For AlAs (wurtzite), the shear strain between [0001] and [11-20] is varied until the mean nearest-neighbour distance comes to 2.448 Å within 0.001 Å. Runs use Quantum ESPRESSO with PBEsol. Each run must use one of the following settings: 0, +1.5, +3 and +4.5 %.

A first run at 0 % yields 2.457 Å.

The value from the first run, made at an end of the range, is too high. The settings left all lie on one side. The next run uses +3 % and yields 2.451 Å.

Drawing a straight line through the last two runs puts the target at about +4.5 %. The run at +4.5 %, nearest to it, gives 2.448 Å.

The tolerance is met, which completes the search after three runs.